### Which of the crystals of four elements has the wanted transverse speed of sound

Calculations with SevenNet-l3i5 in SevenNet are used, one candidate at a time, to find which of 11 crystals of four elements reaches a transverse speed of sound of 1.4 km/s, allowing 0.1 km/s.

For each candidate the mean nearest-neighbour distance is already known from earlier calculations, and these values are collected in the following table.

| candidate | structure | mean nearest-neighbour distance (Å) |
|---|---|---|
| Fe3Co3Ni4Pd2 | Cm | 2.4510 |
| GaCuHg2S4 | Aem2 | 2.3815 |
| Al2In3As3P2 | Cm | 2.4781 |
| Ni3Ag2AuSn2 | Pmm2 | 2.7137 |
| CaCdSi2O6 | C2/c | 1.7613 |
| HfSi2GeO8 | P2 | 1.8267 |
| Al2Ga3InP6 | Pm | 2.3933 |
| Ta2Mo2CN | I-4m2 | 2.1382 |
| Ba2SrZr3O9 | Pmm2 | 2.2579 |
| Ba2HfNbO6 | P4/mmm | 2.2558 |
| Hf2NiPtSi4 | Pm | 2.4640 |

Within crystals of four elements, previous results suggest that a larger mean nearest-neighbour distance usually comes with a lower transverse speed of sound, so the mean nearest-neighbour distance serves as a guide. First to be calculated is Ba2SrZr3O9, which comes out at 3.7 km/s. Since the result lies above the target, the next candidate should have a larger mean nearest-neighbour distance. The crystal Ni3Ag2AuSn2, with 2.7137 Å, gives 1.4 km/s. This meets the target of 1.4 km/s within the tolerance, so this crystal is the match, after two runs.